Which crystal has a minimum direct gap of 4.709 eV, within 0.100 eV? There are 11 crystals of space group P-1 to choose from. We calculate the minimum direct gap for one at a time, with mBJ in VASP. All structures were first relaxed. This was done with PBE. Each candidate comes with a known mean atomic mass, shown in the table.

```
candidate  mean atomic mass (u)
Pb2B2O5                    57.3
Bi3PO7                     70.0
Hg2B2O5                    55.9
ZnAgP2HO7                  29.0
NaZnP2HO7                  21.9
Bi3SbO7                    78.2
Y5Al3O12                   35.9
MnAlO3                     26.0
TaBi3O7                    83.6
Bi3AsO7                    74.0
Cd2B2O5                    36.3
```

To choose, we look at earlier results for crystals of space group P-1. There, a smaller minimum direct gap mostly goes with a higher mean atomic mass.

The first candidate is Hg2B2O5. Its minimum direct gap comes out as 4.171 eV. Too low. We move to a lower mean atomic mass and choose Cd2B2O5 (36.3 u). This gives 4.708 eV. This is the crystal sought. We found it after two runs.